**How the pressure sets the mean nearest-neighbour distance of SF6 (Im-3m)**

This section asks which pressure gives SF6 (Im-3m) a mean nearest-neighbour distance of 1.581 Å, within 0.001 Å. Each run is a rev-vdW-DF2 calculation in VASP 6.6.1. Runs are only possible at the following settings: 0, 2, 4, 6 and 8 GPa.

The first run, at 0 GPa, gives 1.595 Å. So far the value is too high. Since pressure usually brings the atoms closer together, the next run moves to the side that this points to, with 2 GPa, and gives 1.590 Å. A linear estimate through the two most recent results points to about 5.6 GPa. At 6 GPa, the nearest setting available, we get 1.581 Å. With the result inside the tolerance around the target of 1.581 Å, the search is complete.